The aim is to find, among 13 crystals that contain aluminium, a crystal with a minimum direct gap of 0.795 eV, to within 0.100 eV. Each candidate is calculated in turn with SCAN in VASP. The crystal structures were relaxed beforehand with LDA. The table shows the mean atomic mass, which is known for all candidates.

| candidate | structure | mean atomic mass (u) |
|---|---|---|
| AlGa2In2N5 | R3m | 47 |
| Al3BN4 | P3m1 | 18 |
| Sc2AlGa2N5 | R3m | 33 |
| La2AlGaSe6 | C2/m | 85 |
| InAlSb2 | P-4m2 | 96 |
| AlGaInN3 | P2_1 | 42 |
| AlGa2In2As5 | Cm | 77 |
| Sr2NbAlO6 | P4/mmm | 39 |
| ScAlN2 | P-6m2 | 25 |
| AlGaO3 | C2/m | 29 |
| Al4C3 | R-3m | 21 |
| TaAlPb2O6 | P4/mmm | 72 |
| Y2AlGa2InN6 | P1 | 45 |

For crystals that contain aluminium, earlier results show mean atomic mass and minimum direct gap mostly moving in opposite directions: a higher mean atomic mass usually means a smaller minimum direct gap. I pick candidates accordingly.

First, Sr2NbAlO6: 1.418 eV. The result is above the target. Next is AlGa2In2N5, whose mean atomic mass is higher at 47 u. It gives 1.989 eV. The result of AlGa2In2N5 moved away from the target, against the rule of thumb, so the mean atomic mass is not all that counts. Since the result is above target, TaAlPb2O6 is chosen for its higher mean atomic mass of 72 u. It gives 1.785 eV. Too high. I pick InAlSb2, with a higher mean atomic mass of 96 u, and get 0.848 eV. This crystal meets the target, which ends the search after four runs.